## Matching a desired Debye temperature across crystals of space group Fm-3m

We seek, among 10 crystals of space group Fm-3m, a crystal whose Debye temperature equals 500 K to within 20 K, calculating the Debye temperature of each candidate in turn with UPET using PET-OMat-S.

Previous calculations have established the volume per atom for each candidate, and the table that follows gathers these results.

| candidate | volume per atom (Å³) |
|---|---|
| ZrHf6TiN8 | 11.479 |
| Rb2CuPbBr6 | 33.973 |
| K2CuPbBr6 | 33.519 |
| CsRbCd2Br6 | 35.183 |
| FeAu7 | 17.432 |
| Ba2FeTeO6 | 14.243 |
| Cs2CuPbBr6 | 34.736 |
| Mn8N | 10.631 |
| CrW3 | 15.115 |
| Li6MnCl8 | 18.497 |

Earlier results for crystals of space group Fm-3m point to a common trend: where the volume per atom is larger, the Debye temperature is mostly lower. This relation guided the choice of candidates.

Beginning with K2CuPbBr6, one obtains a Debye temperature of 123 K. The value lies below the target, which points to a candidate whose volume per atom is smaller. For Mn8N, with 10.631 Å³, the result is 535 K. On a linear estimate from the two latest results, the target corresponds to a volume per atom of roughly 12.575 Å³, so ZrHf6TiN8 (11.479 Å³), the closest of those left, is calculated next and yields 498 K. As this result meets the target within the tolerance, this crystal is the one being looked for, and the search was complete after three runs.